## How to screen crystals of space group P-6m2 for a target density

This search goes through 15 crystals of space group P-6m2 to find one with a density of 4.724 g/cm³, within 0.400 g/cm³. The density is calculated with PBEsol in GPAW, one candidate at a time.

We already know the mean atomic mass of all candidates. It is listed below.

```
candidate    mean atomic mass (u)
Zr4AlIn                     84.45
InAgAu4                    168.43
HfTaNi6                     88.95
HfTaC2                      95.87
HfNbP2                      83.34
Y2Se2S                      73.56
Li2CuAgS2                   41.57
SiGeO4                      27.45
TiNi6Si4                    46.58
NbInS2                      67.96
Cr4GaSiC2                   41.23
Li7Mg                        9.11
LuMg6Hf                     62.41
ZrCo6Si2Ge4                 60.89
K4PCl                       37.14
```

What do earlier results for crystals of space group P-6m2 tell us? Mostly, a higher mean atomic mass goes together with a higher density, and we will let this guide the choice.

To start, we calculate TiNi6Si4 and obtain 6.601 g/cm³. The value lies above the target. A crystal with a lower mean atomic mass is therefore next: SiGeO4, whose mean atomic mass is 27.45 u. It gives 2.358 g/cm³. Next, we draw a straight line through the last two results. It meets the target near a mean atomic mass of 38.12 u, so we take K4PCl, the closest remaining candidate at 37.14 u, and get 2.040 g/cm³. Here K4PCl breaks the rule of thumb, since its result lies further from the target. This shows that mean atomic mass is not everything, so we keep searching. Because the result is too low, we choose Li2CuAgS2, whose mean atomic mass of 41.57 u is higher. Its result is 4.383 g/cm³. This is the crystal we were looking for, so the search is finished.